To find the biaxial strain in the (010) plane at which the density of TiNbV2O8 (C2/m) comes to 4.52 g/cm³ (within 0.01 g/cm³), I did a series of MACE-MPA-0 calculations with MACE. Runs are possible at 0, +0.8, +1.6 and +2.4 % and at no setting in between.

The run at 0 % came first, with 4.61 g/cm³. With the current value too high, and given that stretching a crystal usually lowers its density, the sensible next step was +0.8 %. It produced 4.56 g/cm³. From a linear estimate through the last two runs, the target should be at about +1.44 %. At +1.6 %, the nearest available setting, the result was 4.52 g/cm³. Since that falls inside the tolerance, no further runs were needed. In total it took three runs.